# Adjusting the strain along [1-100] under uniaxial stress to set the volume per atom of TaNbC2 (R-3m)

At which strain along [1-100] under uniaxial stress does the volume per atom of TaNbC2 (R-3m) reach 10.985 Å³, within 0.006 Å³? We answer this with a series of PBEsol calculations in VASP. Because the runs could be performed only at -2.25, -1.5, -0.75 and 0 %, the search for the wanted value is restricted to these settings.

The search opens with a run at -1.5 %, which gives 10.906 Å³.

The value so far was too low. Because stretching a crystal usually gives it more volume, the next run used -0.75 %, which gave 10.947 Å³.

The straight line through the two latest points crosses the target at about -0.05 %, and the nearest available setting, 0 %, yields 10.988 Å³.

That is close enough to the target of 10.985 Å³, and the search is complete after three runs.